Which of the crystals of space group P6_3/mmc has the wanted shear modulus

Using PBEsol in Quantum ESPRESSO, we calculate the shear modulus of 9 crystals of space group P6_3/mmc one by one until a value of 74.9 GPa, within 5.0 GPa, is found.

For each candidate, the mean nearest-neighbour distance is already known from earlier calculations, and we list it below.

```
candidate  mean nearest-neighbour distance (Å)
NaNbS2                                  2.5625
Ti3Al                                   2.7964
Ti2SiN                                  2.2113
LiNbS2                                  2.4887
CsNa2                                   4.0546
GaInO3                                  1.9900
KNbS2                                   2.6322
CaMoN2                                  2.1838
MgCl2                                   2.4152
```

Among crystals of space group P6_3/mmc, a larger mean nearest-neighbour distance mostly goes with a lower shear modulus, as earlier results show. This tells us which candidates to try first. Our first calculation is for KNbS2, and the result is 50.5 GPa. The result lies below the target, and we therefore turn to a crystal with a smaller mean nearest-neighbour distance: MgCl2, whose mean nearest-neighbour distance is 2.4152 Å. It gives 10.8 GPa. Here the rule of thumb fails, since MgCl2 lies further from the target than before. Other factors besides the mean nearest-neighbour distance play a part, and the search continues. Since the value is too low, we choose GaInO3, which has a smaller mean nearest-neighbour distance of 1.9900 Å. The calculation yields 76.2 GPa. This value lies within the tolerance of the target, so this crystal is the one we were looking for.